## Tuning the volume per atom of PbSe (rock salt) by biaxial strain in the (110) plane

For PbSe (rock salt), the biaxial strain in the (110) plane is sought at which the volume per atom equals 28.34 Å³ to within 0.04 Å³. The runs are done with PBEsol in Quantum ESPRESSO. Runs are available only at -0.8, 0, +0.8 and +1.6 %.

The run at +1.6 % comes first and gives 28.93 Å³.

It is known that stretching a crystal usually gives it more volume. The value so far being too high, +0.8 % was chosen next and gave 28.64 Å³.

A linear estimate from the last two results puts the target near −0.03 %. The closest setting is 0 %, which gives 28.36 Å³.

The value is close enough to the target, so no further run is needed. The search took three runs.